Selecting a crystal from films with (11-20) faces that contain sulfur by its ionisation energy

The target is an ionisation energy of 6.124 eV, within 0.080 eV, and the candidates are 12 films with (11-20) faces that contain sulfur. Calculations with PBE in Quantum ESPRESSO are run for one candidate after another.

Earlier calculations provide the mean nearest-neighbour distance for every candidate, as shown in the following table.

```
candidate          crystal structure    film  mean nearest-neighbour distance (Å)
Pb3Se2S(11-20)                 P-3m1   4.3 Å                                 2.79
CdS(11-20)                 NiAs type   3.8 Å                                 2.64
NaBiSeS(11-20)                   R3m   8.3 Å                                 2.67
ZnS(11-20)                       R3m   9.6 Å                                 2.31
Zn2Hg2SeS3(11-20)               P3m1   8.2 Å                                 2.40
Cd5Te4S(11-20)                   R3m   4.6 Å                                 2.70
MgZn4Se4S(11-20)                 R3m   8.1 Å                                 2.41
La2SO2(11-20)                  P-3m1  10.2 Å                                 2.46
SrCaTeS(11-20)                   R3m   6.6 Å                                 2.90
InCuSeS(11-20)                   R3m   4.0 Å                                 2.36
Pb2TeS(11-20)                   R-3m   8.9 Å                                 2.84
LaBiS3(11-20)                   P3m1   6.9 Å                                 2.64
```

In earlier results for films with (11-20) faces that contain sulfur, the ionisation energy mostly falls as the mean nearest-neighbour distance rises, so that a larger mean nearest-neighbour distance goes with a lower ionisation energy. The candidates are chosen accordingly.

The first crystal to be calculated is MgZn4Se4S(11-20), and the result is 5.868 eV. To bring the value up, the next candidate should have a smaller mean nearest-neighbour distance. The choice is InCuSeS(11-20), at 2.36 Å, which gives 5.436 eV. The value for InCuSeS(11-20) went in the wrong direction, despite what the mean nearest-neighbour distance suggested. The mean nearest-neighbour distance alone does not fix the result, so the search carries on. Since the value is too low, a candidate with a smaller mean nearest-neighbour distance is chosen next. This is ZnS(11-20), whose mean nearest-neighbour distance is 2.31 Å, and its result is 6.129 eV. That meets the target of 6.124 eV within the tolerance, and the search stops after three runs.